I go through 13 crystals of three elements one by one, calculating the volume per atom with PBE in VASP 6.6.1, until one is within 0.4 Å³ of 16.3 Å³. I already have the mean atomic mass for each of them:

\begin{tabular}{lrr}
\hline
candidate & structure & mean atomic mass (u) \\
\hline
CoAgSb4 & P2\_1/c & 108.97 \\
La3Ni5Ge & Imma & 86.98 \\
ScGe4Sn3 & Pm-3m & 86.45 \\
Zr3V3C & Fd-3m & 62.64 \\
Cd3Pt3Sn2 & Pmm2 & 144.99 \\
Zr3MoSi4 & Pm & 60.25 \\
BaNi2Sn2 & P2\_1/m & 98.43 \\
Zr5TiO6 & P-6 & 50.00 \\
Hf5NbN6 & C2/m & 89.12 \\
HgPb4S5 & I-4m2 & 118.97 \\
NaAsF4 & R-3m & 28.98 \\
NiAuSn2 & R3 & 123.27 \\
Ho3Mn4Ge6 & I4/mmm & 88.49 \\
\hline
\end{tabular}

I go by a trend from earlier results for crystals of three elements: the ones with a higher mean atomic mass mostly also have a larger volume per atom.

1. First candidate: Zr5TiO6. Its volume per atom comes out as 12.6 Å³.
2. That is below the target. I move to a higher mean atomic mass and take Zr3V3C (62.64 u), which gives 16.3 Å³.

This crystal meets the target of 16.3 Å³, and the search is over.